Calculations with r2SCAN in the unnamed code were made one candidate at a time to find which of 10 crystals that contain scandium had a band gap of 1.86 eV, with a tolerance of 0.10 eV.

For each candidate, the mean nearest-neighbour distance was available from previous calculations, as the table shows.

```
candidate              mean nearest-neighbour distance (Å)
GdYSc2O6 (Pmn2_1)                                     2.12
ScPdSn (half-Heusler)                                 2.76
Sc4AlInN6 (C2)                                        2.17
Sc2BiSbS4 (C2)                                        2.59
Li2ScInO4 (I-4m2)                                     2.13
YSc2Ga2InN6 (Cm)                                      2.18
ScSe (NiAs type)                                      2.75
Sr2ScBiO6 (R-3)                                       2.18
Sc4GaInN6 (Pm)                                        2.21
ScGaN2 (Pmmn)                                         2.13
```

Previous results had indicated that, among crystals that contain scandium, a larger mean nearest-neighbour distance usually meant a smaller band gap, and candidates were chosen with this in view.

1. Starting with Sc2BiSbS4, the calculation gave 0.00 eV.
2. Since the result was too low, the search moved to Sc4GaInN6, a crystal with a smaller mean nearest-neighbour distance of 2.21 Å. Its value was 1.44 eV.
3. The value lay below the target. The next candidate therefore had a smaller mean nearest-neighbour distance: Li2ScInO4, with 2.13 Å, which gave 3.66 eV.
4. Since the result was too high, the search moved to YSc2Ga2InN6, a crystal with a larger mean nearest-neighbour distance of 2.18 Å. Its value was 1.78 eV.

It was thus the crystal that had been looked for, with a result matching the target of 1.86 eV.